For Al2GaSb3 (Imm2), the strain along [010] under uniaxial stress is sought at which the density equals 4.492 g/cm³ within a tolerance of 0.004 g/cm³. The calculations use MACE-MPA-0 in MACE 0.3.16. At settings other than -2, -1, 0, +1 and +2 %, no runs could be done.

At 0 %, the first calculation yields 4.529 g/cm³.
The current result is too high, and stretching a crystal usually lowers its density. This fixes the side on which the next setting is chosen. At +1 % the calculation gives 4.509 g/cm³.
By a linear estimate based on the last two runs, the target lies at about +1.9 %. The next run is therefore at +2 %, with the result 4.490 g/cm³.
The deviation from the target is now within the tolerance, and the search is concluded.